## Zr4Al3C6 (P6_3/mmc): finding the pressure that gives a chosen lattice parameter a

We seek the pressure at which the lattice parameter a of Zr4Al3C6 (P6_3/mmc) comes to 3.301 Å, within 0.002 Å. Each run is a calculation with r2SCAN in VASP 6.6.1. The available runs are limited to 0, 2.5, 5 and 10 GPa.

We begin at 2.5 GPa. The result is 3.336 Å. The value so far is too high. It is known that pressure usually shortens the lattice parameters. The next setting is therefore 5 GPa, on the side this points to. It gives 3.324 Å. A linear estimate from the last two runs puts the target near 9.8 GPa. We run at 10 GPa, the closest available setting, and obtain 3.302 Å. With this result the target is met within the tolerance. In total the search took three runs.